Which of the crystals of space group P3m1 has the wanted effective hole mass?

The question is which of 13 crystals of space group P3m1 has an effective hole mass of 0.099 mₑ, within 0.020 mₑ. It is answered by calculating the effective hole mass of the candidates one by one, with LDA in GPAW. The structures were not relaxed in these calculations. They had already been relaxed with PBEsol.

Earlier calculations have provided the minimum direct gap of all candidates. They are collected in the following table.

| candidate | minimum direct gap (eV) |
|---|---|
| Ga3AlAs4 | 0.550 |
| ZnBeS2 | 3.072 |
| Zn2Be2SeS3 | 2.775 |
| ZnPbSeS | 1.105 |
| Mg7CdTe2S6 | 0.603 |
| ZnBe3Se2S2 | 3.144 |
| Al2InAsP2 | 1.515 |
| Zn3Cd3SeS5 | 1.047 |
| GaBSbP | 0.929 |
| Zn3CdTe4 | 0.756 |
| Si4SnC5 | 2.383 |
| Mg3Cd3SeS5 | 1.455 |
| MgCdSe2 | 1.158 |

In earlier results for crystals of space group P3m1, crystals with a larger minimum direct gap mostly showed a larger effective hole mass. Candidates are therefore picked with this trend in mind.

The first candidate is ZnBeS2, for which an effective hole mass of 0.536 mₑ is obtained. This result is too high, so a crystal with a smaller minimum direct gap is chosen next: Mg7CdTe2S6, whose minimum direct gap is 0.603 eV. It gives 0.454 mₑ. The value is too high. The next candidate is therefore Ga3AlAs4, whose minimum direct gap of 0.550 eV is smaller, and 0.108 mₑ is found for it. This result lies within the tolerance, and the search among the crystals is stopped here after three runs.